# Screening crystals of space group I4/mmm that contain gallium for a target density

Among 13 crystals of space group I4/mmm that contain gallium, which one has a density of 5.415 g/cm³ to within 0.100 g/cm³? I find out by calculating candidates one by one with PBE, in VASP 6.6.1.

The mean atomic mass of each candidate is already known and is listed below.

| candidate | mean atomic mass (u) |
|---|---|
| Y2Sc2GaN5 | 40.7 |
| Ga2SeO2 | 50.1 |
| Sc2Ga2PN3 | 37.8 |
| Ga2Pd5Pt | 108.3 |
| CaMn2Ga2 | 57.9 |
| TiGa2 | 62.4 |
| Sc2Ga2P3N | 42.0 |
| LaAl2Ga2 | 66.5 |
| ZrGa8 | 72.1 |
| Ga2BC2 | 34.9 |
| TiGa3 | 64.3 |
| Ga2InN3 | 49.4 |
| Sc2GaN3 | 33.6 |

Among crystals of space group I4/mmm that contain gallium, a higher mean atomic mass has mostly gone with a higher density in earlier results. I let this guide which candidate to try. Beginning with Ga2Pd5Pt, I get 11.895 g/cm³. Since the result lies above the target, I choose a candidate with a lower mean atomic mass. It is Y2Sc2GaN5 (40.7 u), and the result is 5.321 g/cm³. This is the crystal I was looking for.